**Tuning the lattice parameter c of Cd3SeS2 (Cm) by share of S replaced by Te**

Using the unnamed code with r2SCAN, runs at several values of the share of S replaced by Te are made until the lattice parameter c of Cd3SeS2 (Cm) is within 0.040 Å of 10.053 Å. Runs are available only at the following settings: 0, 25, 50, 75 and 100 %.

The first calculation is done at 50 % and comes out at 10.378 Å. Too high so far. To find out which way to move, a second run is done at 100 %, with a result of 10.804 Å.

The step went in the wrong direction, so the search turns around to 0 %, which gives 10.035 Å. That is within the tolerance of the target, so the search ends after three runs in total. To hit 10.053 Å exactly, interpolation between the runs gives a setting of about 2.6 %.